The task is to find, among 10 crystals that contain gallium, a crystal whose effective hole mass is 0.776 mₑ to within 0.040 mₑ. The effective hole mass is computed with r2SCAN in VASP 6.6.1, one crystal after another.

The table below lists the band gap for each candidate, taken from earlier calculations.

| candidate | structure | band gap (eV) |
|---|---|---|
| YSc2GaN4 | P4/mmm | 0.68 |
| Ga5As2P3 | R3m | 1.48 |
| Al2GaAsP2 | Cm | 1.77 |
| Ga2HgSe4 | I-4 | 1.38 |
| YGaO3 | R3c | 4.58 |
| Sc3Al3Ga2In3BN12 | P3 | 1.61 |
| Al3Ga2In3N8 | Pm | 1.55 |
| Sr3Ga2O6 | I4/mmm | 1.71 |
| Ga6In2SbAsP6 | P1 | 1.04 |
| AlGaB2N4 | Amm2 | 3.67 |

Earlier results for crystals that contain gallium show that those with a larger band gap mostly have a larger effective hole mass. We use this to decide which candidate to try next. Starting with YSc2GaN4, we find an effective hole mass of 0.369 mₑ. The result is below target, so Ga5As2P3, with a larger band gap of 1.48 eV, is next. It gives 0.203 mₑ. Against the expected trend, Ga5As2P3 takes us further from the target. The band gap alone does not decide the outcome, and we go on. As the value falls short of the target, the next candidate is chosen with a larger band gap. This is Sr3Ga2O6 (1.71 eV), which yields 1.120 mₑ. The value exceeds the target. Next is Al3Ga2In3N8, with a smaller band gap, namely 1.55 eV. The calculation gives 0.532 mₑ. With the value too low, the next choice is Sc3Al3Ga2In3BN12, which has a larger band gap of 1.61 eV and gives 0.803 mₑ. This is the crystal that meets the target of 0.776 mₑ, so the search is complete.